### Matching a mean nearest-neighbour distance within crystals that contain copper

Target: a mean nearest-neighbour distance of 3.065 Å ± 0.020 Å, among 11 crystals that contain copper. Each mean nearest-neighbour distance is calculated individually with PBEsol in VASP 6.6.1.

The table below lists the known mean atomic mass for every candidate.

| candidate | structure | mean atomic mass (u) |
|---|---|---|
| CrCuSn2O6 | R3 | 45 |
| K2LuCuI6 | Fm-3m | 108 |
| InCd2CuSe4 | I-42m | 90 |
| CoCu2Ag2 | R3m | 80 |
| CuGe2 | Fmmm | 70 |
| ZnCuAg | Imma | 79 |
| Cu2AgSn | R3m | 88 |
| ZrCuTeO6 | P4_2nm | 42 |
| Cu4SiSn3P8 | C2 | 55 |
| AlNiCuRu | P4mm | 63 |
| Hf2ZnCuO6 | R3 | 58 |

In earlier results for crystals that contain copper, the mean nearest-neighbour distance is mostly larger where the mean atomic mass is higher. The search relies on this within these crystals. Starting with ZrCuTeO6, we obtain a mean nearest-neighbour distance of 1.969 Å. That is too low, so a crystal with a higher mean atomic mass comes next: K2LuCuI6, with a mean atomic mass of 108 u. It gives 3.059 Å. It is the crystal that was looked for, found after two runs.